**CsLi3S2 (P-3m1): solving for the share of Li replaced by Au at a given formation energy**

Question: at which share of Li replaced by Au does the formation energy of CsLi3S2 (P-3m1) reach −0.8631 eV/atom, within 0.0300 eV/atom? We answer it with calculations using PBE in VASP 6.6.1. The available settings are 0, 33.3, 66.7 and 100 %. There are no runs at any other setting.

We start at 100 %. That gives −0.5261 eV/atom.

We started at one end of the settings and landed too high. So the search continues on the only side left, with 66.7 %, giving −0.7766 eV/atom.

The last step helped but fell short, so 33.3 % next. It gives −0.9443 eV/atom.

Between 33.3 % and 66.7 % there is no further setting, and the target of −0.8631 eV/atom lies between their results. Neither is close enough. The nearest is 33.3 % with −0.9443 eV/atom, and a straight line through the two results crosses −0.8631 eV/atom at about 49 %.